**Finding the biaxial strain in the (0001) plane that gives Li2ZnCdP2 (R3m) a chosen volume per atom**

In this example, the question is at which biaxial strain in the (0001) plane the volume per atom of Li2ZnCdP2 (R3m) reaches 16.4 Å³, within 0.1 Å³. To answer it, we run calculations with PBEsol in VASP. For this question, the allowed settings are -2, -1, 0, +1 and +2 %. A run at any other setting is not possible.

As a first run, we take 0 %. This gives 16.8 Å³. So far the value is too high. Since stretching a crystal usually gives it more volume, the next setting should lie on the side this points to, so we try −1 %. It gives 16.6 Å³.

Next, we draw a straight line through the last two points. It meets the target near −2.0 %, so we run at −2 %, the closest setting, and get 16.3 Å³. This result is close enough to the target of 16.4 Å³, and the search stops here after three runs.